We want to find the biaxial strain in the (001) plane at which Al3Ni5 (Cmmm) has a volume per atom of 11.175 Å³, with a tolerance of 0.020 Å³. To do this, we run EAM calculations in LAMMPS 22 Jul 2025 at several settings. Runs were not possible at arbitrary settings. We could use -3, -2, -1 and 0 % and no others.

At -3 %, the starting point, the calculation yields 10.804 Å³. The result so far is too low. Since stretching a crystal usually gives it more volume, the next setting should lie on the side that corrects this, so we ran -2 %, which gave 10.929 Å³. A linear estimate from the last two runs puts the target at roughly 0.0 %. The nearest setting available is 0 %, and the run there yields 11.171 Å³. The value is within the tolerance, which completes the search after three runs.